## Matching a wanted band gap within crystals of four elements

The band gap should be 1.086 eV, within 0.050 eV. Candidates: 13 crystals of four elements, calculated in turn with optB88-vdW in CP2K 2026.2. Geometry relaxation was done separately, with PBE. Candidates with their known mean atomic mass:

| candidate | structure | mean atomic mass (u) |
|---|---|---|
| KLaPdO3 | C2/m | 55 |
| VCrW2N4 | Pmm2 | 66 |
| LiZrNbAg | Pmm2 | 75 |
| Sc2Al2InN5 | C2/m | 33 |
| Rb2TaNbS6 | Fm-3m | 64 |
| Al2Ga2P3N | Fmm2 | 38 |
| Sc2Ga2InN5 | R-3m | 41 |
| YSc2Ga2N5 | R-3m | 39 |
| Ti2Ta2Si3Ge | Pm | 77 |
| AlGaB2N4 | P3m1 | 22 |
| YSc2Al2N5 | C2/m | 30 |
| GaSbAsP | Pm | 74 |
| LiAgB2C2 | P-3m1 | 27 |

For crystals of four elements, earlier results link mean atomic mass and band gap: where the mean atomic mass is higher, the band gap is mostly smaller. This sets the order of the search.

The first candidate is Ti2Ta2Si3Ge. Its band gap comes out as 0.000 eV. The result is too low. Moving to a lower mean atomic mass, KLaPdO3 at 55 u gives 0.436 eV. A linear estimate puts the target at a mean atomic mass of about 22 u. AlGaB2N4 comes nearest with 22 u and yields 3.665 eV. Too high, so a crystal with a higher mean atomic mass is next: Sc2Ga2InN5 (mean atomic mass 41 u). It gives 0.965 eV. Drawing a straight line through the last two results gives about 40 u for the mean atomic mass. Of those left, YSc2Ga2N5 (39 u) is nearest: 1.069 eV. This crystal is the one that was looked for, and the search ends.